## Adjusting strain along [001] under uniaxial stress to reach a set mean nearest-neighbour distance for NiPd7B4 (Cm)

For NiPd7B4 (Cm), the strain along [001] under uniaxial stress that gives a mean nearest-neighbour distance of 2.059 Å, within 0.001 Å, is sought here with PET-MAD-S 1.6 in UPET 0.3.1. Calculations can be carried out only at the following settings: -2.4, -1.6, -0.8 and 0 %.

Starting at 0 %, the result is 2.065 Å. Physically, stretching a crystal usually moves its atoms apart. The value so far being too high, the next run uses -0.8 % and produces 2.062 Å. Next, a linear estimate through the last two runs gives about -1.60 %, so the run is made at -1.6 %, the nearest available. It gives 2.059 Å. This meets the target of 2.059 Å within the tolerance, and no further runs are needed after three runs.